### Share of Bi replaced by Sb as a handle on the Young's modulus of MgBi2O6 (P4_2/mnm)

Task: find the share of Bi replaced by Sb at which the Young's modulus of MgBi2O6 (P4_2/mnm) reaches 220 GPa, within 4 GPa. Each trial is a PBEsol calculation in the unnamed code. You may choose from 0, 25, 50, 75 and 100 %, and no other settings are possible.

At 25 %, the first run gives 178 GPa. This is too low, and a single run does not show which way to go, so a second run is made at 0 %. It gives 165 GPa. Since the last step went the wrong way, we go to 75 % instead and obtain 220 GPa. With this, the result is within the tolerance and we stop after three runs.